## Setting share of Al replaced by In to reach a chosen elastic constant C33 in MgAl (R-3m)

This brief records a search for the share of Al replaced by In that brings the elastic constant C33 of MgAl (R-3m) to 103.95 GPa, to within 2.00 GPa, using PET-MAD-S 1.6 as implemented in UPET 0.3.1. Results can be obtained at 0, 25, 75 and 100 %. Intermediate or additional settings are not available.

The search begins at 100 %, which gives 74.18 GPa. An extreme setting was used for the first run, and the resulting value fell short of the target. The remaining settings all lie on one side of it. Of these, 75 % came next and gave 90.46 GPa.

The change was in the right direction but insufficient. Continuing to 25 % yields 103.43 GPa. This meets the target within the tolerance. The search concludes after three runs.